Which of 11 crystals that contain bismuth has a volume per atom of 40.2 Å³, within 0.8 Å³? The search answers this by calculating one candidate at a time with PBE in the unnamed plane-wave code.

The mean atomic mass is known for all candidates. The table lists it.

| candidate | mean atomic mass (u) |
|---|---|
| Zn3Bi2 (P4/mmm) | 122.8 |
| Na2Bi (P6/mmm) | 85.0 |
| Bi2S (P6/mmm) | 150.0 |
| Bi2Te3 (Pm-3m) | 160.2 |
| BiSe4 (Im-3m) | 105.0 |
| LiBi3 (P4/mmm) | 158.5 |
| Zn5BiO (F222) | 78.8 |
| Ti4Bi2Te (P6/mmm) | 105.3 |
| NaBi (P4/mmm) | 116.0 |
| BiTe3 (P6/mmm) | 147.9 |
| GaBiSe2 (P4/mmm) | 109.2 |

The choice of candidates is guided by earlier results. For crystals that contain bismuth, those with a higher mean atomic mass mostly have a larger volume per atom.

The first candidate is Na2Bi. Its volume per atom comes out as 28.3 Å³. Too low a value calls for a higher mean atomic mass. The next candidate is Zn3Bi2, at 122.8 u. The result is 24.3 Å³. The result for Zn3Bi2 moved away from the target, against the rule of thumb. So the mean atomic mass is not all that counts. The search goes on. Since the last result was too low, a candidate with a higher mean atomic mass was taken. For Bi2Te3 (160.2 u), 40.2 Å³ was obtained. This is within the tolerance. This crystal is the one sought.